## Adjusting biaxial strain in the (001) plane to reach a set density in ZnHgPb6Se8 (P2/m)

Runs with MACE-MPA-0 in MACE were made to find the biaxial strain in the (001) plane at which ZnHgPb6Se8 (P2/m) had a density of 7.619 g/cm³, within 0.020 g/cm³. The workflow allowed runs at -2.4, -1.2, 0, +1.2 and +2.4 % and at no other settings.

A first calculation was made at 0 %. The result was 7.363 g/cm³.
Because stretching a crystal usually lowers its density, a result that was too low indicated which side to search next. The workflow ran −2.4 % and obtained 7.626 g/cm³.
The result lay close enough to the target of 7.619 g/cm³, so the search stopped here.
Interpolating between the runs, exactly 7.619 g/cm³ would have been reached at about −2.34 %.